### Searching crystals of space group Pm that contain molybdenum for a chosen bulk modulus

Which of 8 crystals of space group Pm that contain molybdenum has a bulk modulus of 189.8 GPa, within 7.0 GPa? We calculate the bulk modulus with PET-OMat-S in UPET, one candidate at a time. The next table collects the volume per atom for each candidate, as found in earlier calculations.

| candidate | volume per atom (Å³) |
|---|---|
| CrWMo6N8 | 9.873 |
| Zr3MoSi4 | 16.778 |
| Mn3AuIrMo3 | 13.848 |
| Ti3MoSi3Ge | 15.059 |
| NiPt4Mo2Si5 | 14.870 |
| Ta2VMoP4 | 15.191 |
| Hf3W3Mo2N8 | 10.809 |
| Zr3VRuMoSi3 | 16.432 |

Among crystals of space group Pm that contain molybdenum, a larger volume per atom mostly goes with a lower bulk modulus, according to earlier results. This guides our next pick.

We begin the search with CrWMo6N8 and obtain 347.0 GPa. Since the value lies above the target, we move to a larger volume per atom and take Ti3MoSi3Ge, at 15.059 Å³. It yields 147.7 GPa. We fit a straight line to the last two results and read off a volume per atom of about 13.964 Å³. Next is Mn3AuIrMo3, whose volume per atom of 13.848 Å³ is closest. It gives 243.4 GPa. A linear estimate from the last two results points to a volume per atom of about 14.526 Å³. We take NiPt4Mo2Si5, at 14.870 Å³ the closest remaining candidate, and obtain 180.5 GPa. The four runs do not produce a match. We expect the wanted crystal to have a volume per atom between 13.848 Å³ and 14.870 Å³, based on the results so far and the guiding rule, yet no untried candidate falls between these values. The closest result remains 180.5 GPa, for NiPt4Mo2Si5.